A search through crystals that contain phosphorus for a wanted Young's modulus

The question in this part is which of 11 crystals that contain phosphorus has a Young's modulus of 71.22 GPa, within 4.00 GPa, where the Young's modulus is calculated for one candidate at a time with LDA in CP2K.

For each of the candidates, the volume per atom had already been calculated previously, and the values are listed below.

```
candidate	volume per atom (Å³)
AlGaIn4As2P4 (C222)	23.926
InP (WC type)	20.697
Al4GaP5 (Imm2)	19.950
In3As2P (Imm2)	26.696
Ga2PN (P-4m2)	15.127
In2PN (P-4m2)	19.672
In4As3P (P-43m)	26.931
B4SbAsP2 (Pmm2)	13.174
Al2GaAs2P (I-4m2)	21.482
Al4AsP3 (Amm2)	20.559
GaIn2AsP2 (P3m1)	24.016
```

For crystals that contain phosphorus, earlier results indicate that a larger volume per atom usually goes together with a lower Young's modulus. This helped in deciding which candidate to try.

1. The first calculation was done for B4SbAsP2, and the result is 309.85 GPa.
2. As this is too high, a crystal with a larger volume per atom was needed, so In4As3P (volume per atom of 26.931 Å³) came next and gave 74.96 GPa.

That is within the tolerance, which identifies this crystal as the one being searched for.